In this example we had 14 crystals that contain sulfur and wanted to find one with a density of 8.3 g/cm³, within 0.2 g/cm³. We calculated the density with GFN1-xTB in tblite, one candidate at a time. The table below lists the mean atomic mass of each candidate, which was already known before the search.

| candidate | structure | mean atomic mass (u) |
|---|---|---|
| AgW3S3 | P6_3/m | 107.9 |
| Ti2S | P6_3/mmc | 42.6 |
| TiW2MoS8 | P3m1 | 64.0 |
| TiMo2SnS8 | C2/m | 51.2 |
| WMo3Se7S | P3m1 | 88.0 |
| NbMoS4 | P-6m2 | 52.8 |
| TiMoS4 | Pm | 45.3 |
| LiW3S6 | P-3m1 | 75.1 |
| TiNbMo2S8 | P3m1 | 49.1 |
| NbW2MoS8 | P3m1 | 67.8 |
| W2Se3S | Pmn2_1 | 106.1 |
| NbMo3Se2S6 | P3m1 | 60.9 |
| Ag8S | Immm | 99.4 |
| W2Mo2Se5S3 | P3m1 | 87.6 |

From earlier results we knew that, for crystals that contain sulfur, the density mostly rose with the mean atomic mass. So when we needed a higher density, we looked at candidates with a higher mean atomic mass.

The search started with WMo3Se7S. The calculation gave 7.5 g/cm³. Since the value was too low, the next candidate needed a higher mean atomic mass. We took Ag8S (99.4 u), which gave 8.2 g/cm³. The value lay within the tolerance, so this crystal was the one, and the search was complete after two runs.